**Searching crystals of space group R3m that contain oxygen for a chosen density**

The task is to find which of 12 crystals of space group R3m that contain oxygen has a density of 5.72 g/cm³, within 0.10 g/cm³. We shall calculate the density with PBE in VASP, taking one candidate after another. Before we start, here is the mean atomic mass of each candidate, which is known in advance.

\begin{tabular}{lr}
\hline
candidate & mean atomic mass (u) \\
\hline
CaZrHfPbO6 & 61 \\
CdCoO2 & 51 \\
MgSn4O5 & 58 \\
ScZnInO4 & 41 \\
KNO3 & 20 \\
MgGa2O4 & 33 \\
Ga2O3 & 37 \\
Ga3BiO7 & 48 \\
BaPbSO & 98 \\
KNaPd4O6 & 49 \\
MgCd4O5 & 55 \\
Ca2MgZn2O5 & 32 \\
\hline
\end{tabular}

For crystals of space group R3m that contain oxygen, earlier results suggest that the density is mostly higher where the mean atomic mass is higher. This is our guide in choosing the next candidate.

1. The search starts with KNaPd4O6, for which we obtain 4.94 g/cm³.
2. Too low. Following the rule of thumb, we move to a higher mean atomic mass and try CaZrHfPbO6 (61 u), which gives 7.00 g/cm³.
3. If we draw a straight line through the last two results, the target falls at a mean atomic mass of roughly 54 u. The closest remaining candidate is MgCd4O5 (55 u), which gives 5.72 g/cm³.

This is within the tolerance, so this crystal is the one we were looking for.